Tuning the strain normal to the plane of Al3Ga5N8 (Cm) through the biaxial strain in the (001) plane

The aim of this part of the work was to locate the biaxial strain in the (001) plane for which the strain normal to the plane of Al3Ga5N8 (Cm) equals −0.48 % within a tolerance of 0.09 %. The calculations were carried out with MACE-MPA-0 in MACE. Since runs are possible only at -2.4, -1.2, +1.2 and +2.4 %, the answer is restricted to these values.

The search started from −2.4 %, which gives a value of 0.90 %. It is known that a crystal that is stretched in a plane usually gets thinner across it. As the current result was too high, this pointed to +1.2 % as the next setting, and the run there gave −0.45 %. This value lies within the tolerance, so the search was complete after two runs.